## Selecting from films with (110) faces by ionisation energy

Calculations with PBEsol in the unnamed code, done for one candidate at a time, are used to find which of 16 films with (110) faces has an ionisation energy of 5.9 eV, within 0.1 eV.

Known values of mean nearest-neighbour distance, from earlier calculations, are collected in the table below for all candidates.

```json
[
  {"candidate": "ZnMoO4(110)", "crystal structure": "P2/c", "film": "3.6 Å", "mean nearest-neighbour distance (Å)": 1.784},
  {"candidate": "SiO2(110)", "crystal structure": "rutile", "film": "8.9 Å", "mean nearest-neighbour distance (Å)": 1.734},
  {"candidate": "ZnCuO2(110)", "crystal structure": "Pmma", "film": "7.9 Å", "mean nearest-neighbour distance (Å)": 1.883},
  {"candidate": "BeO(110)", "crystal structure": "P4_2/mnm", "film": "8.2 Å", "mean nearest-neighbour distance (Å)": 1.573},
  {"candidate": "Ca2Ti2MnO8(110)", "crystal structure": "C2/m", "film": "10.4 Å", "mean nearest-neighbour distance (Å)": 1.917},
  {"candidate": "CdSiP2(110)", "crystal structure": "I-42d", "film": "18.0 Å", "mean nearest-neighbour distance (Å)": 2.307},
  {"candidate": "SrCaTe2(110)", "crystal structure": "P4/mmm", "film": "19.4 Å", "mean nearest-neighbour distance (Å)": 3.186},
  {"candidate": "TaCrO4(110)", "crystal structure": "I4_1md", "film": "9.3 Å", "mean nearest-neighbour distance (Å)": 1.896},
  {"candidate": "HfO2(110)", "crystal structure": "P2_1/c", "film": "10.8 Å", "mean nearest-neighbour distance (Å)": 2.029},
  {"candidate": "SrCaF4(110)", "crystal structure": "–", "film": "8 Å, Ca at the surface", "mean nearest-neighbour distance (Å)": 2.317},
  {"candidate": "Ga2GeTe(110)", "crystal structure": "I-42d", "film": "16.8 Å", "mean nearest-neighbour distance (Å)": 2.503},
  {"candidate": "Ba3ZnN2O(110)", "crystal structure": "P4/mmm", "film": "14.4 Å", "mean nearest-neighbour distance (Å)": 2.251},
  {"candidate": "Ba2YNbO6(110)", "crystal structure": "Fm-3m", "film": "8.9 Å", "mean nearest-neighbour distance (Å)": 2.141},
  {"candidate": "GaN(110)", "crystal structure": "zinc blende", "film": "4.9 Å", "mean nearest-neighbour distance (Å)": 1.874},
  {"candidate": "NiWO4(110)", "crystal structure": "P2/c", "film": "7.1 Å", "mean nearest-neighbour distance (Å)": 1.862},
  {"candidate": "Sr2HfSiO6(110)", "crystal structure": "Fm-3m", "film": "10.9 Å", "mean nearest-neighbour distance (Å)": 1.963}
]
```

Guiding the choice is a trend seen in earlier results for films with (110) faces: a larger mean nearest-neighbour distance mostly goes with a lower ionisation energy.

A first calculation, for CdSiP2(110), yields an ionisation energy of 5.5 eV. The next candidate, Ba2YNbO6(110), has a smaller mean nearest-neighbour distance (2.141 Å), as the last result was too low. It gives 5.4 eV. For Ba2YNbO6(110), the value moved the wrong way despite the mean nearest-neighbour distance, which shows that the mean nearest-neighbour distance does not decide everything. The search continues from here. With the value below the target, HfO2(110) is tried next for its smaller mean nearest-neighbour distance of 2.029 Å. The result is 5.9 eV. That is close enough to 5.9 eV, so the search stops after three runs.